Selecting one of the crystals that contain hafnium by its formation energy

Which of 13 crystals that contain hafnium has a formation energy of -1.6965 eV/atom, within 0.1000 eV/atom? The formation energy is calculated for one candidate at a time with LDA in VASP.

The candidates and their known mean atomic mass are as follows:

| candidate | structure | mean atomic mass (u) |
|---|---|---|
| Hf2WMoO10 | Pm | 56.9 |
| HfTiSiGe | Pm | 81.8 |
| Hf3MoN4 | Pmn2_1 | 85.9 |
| Zr2Hf2TiN5 | I4mm | 65.7 |
| Hf6C5N | C2/m | 95.4 |
| HfV2WO8 | Cmmm | 49.4 |
| Hf2Sn2Pb3C3 | R3m | 125.2 |
| Hf3Ga2Cu4 | P-62m | 103.2 |
| ZrHfV2Si4 | Pm | 60.5 |
| HfNb2Pb3O9 | Cmmm | 75.3 |
| Sr2HfTiO6 | P4/mmm | 49.8 |
| HfAl2PbO6 | R32 | 53.6 |
| Ba4ZrHfSi4O16 | P4 | 45.7 |

For crystals that contain hafnium, earlier results suggest that the formation energy is mostly higher where the mean atomic mass is higher. The choice of candidates follows this trend.

The calculation for Hf2WMoO10, the first candidate, gives -2.9209 eV/atom. Too low, so HfNb2Pb3O9 is tried next, with a higher mean atomic mass of 75.3 u. Its result is -2.5393 eV/atom. By a linear estimate from the last two results, the target lies near a mean atomic mass of 115.9 u. The closest remaining candidate is Hf2Sn2Pb3C3 (125.2 u), which gives 0.9621 eV/atom. A straight line through the last two results puts the target at a mean atomic mass of about 87.3 u. Among the crystals left, Hf3MoN4 comes nearest, at 85.9 u, and gives -1.6627 eV/atom. This is the crystal the search was looking for, found after four runs.